A crystal with the wanted formation energy among crystals that contain nickel

The task here is to pick out, from 10 crystals that contain nickel, one with a formation energy of 0.173 eV/atom to within 0.030 eV/atom. The formation energy is calculated one crystal after another, using PBE in SIESTA. The mean atomic mass is already known for each candidate:

```
candidate    structure  mean atomic mass (u)
MnNiP2           P-3m1                  43.9
Al5Ni2Cu2Ir         Cm                  57.2
BaNi2AsP          Cmmm                  72.1
Co2NiPt           Cmmm                  92.9
CoNi3Ge4            Pm                  65.7
Ni6Si5Ge          Pmm2                  47.1
CoNiRu2Si8        P2/m                  45.4
NiCu2Ag            R3m                  73.4
NiCu2Ag           P2/m                  73.4
NiPd5Te6         P-3m1                 113.0
```

Guide for the choice: in earlier results for crystals that contain nickel, those with a higher mean atomic mass mostly also have a higher formation energy. The first run is for CoNiRu2Si8: −0.334 eV/atom. The result is below the target, so the next candidate should have a higher mean atomic mass. NiCu2Ag (R3m) has 73.4 u and comes out at 0.161 eV/atom. This crystal fits the target of 0.173 eV/atom. The search ends here.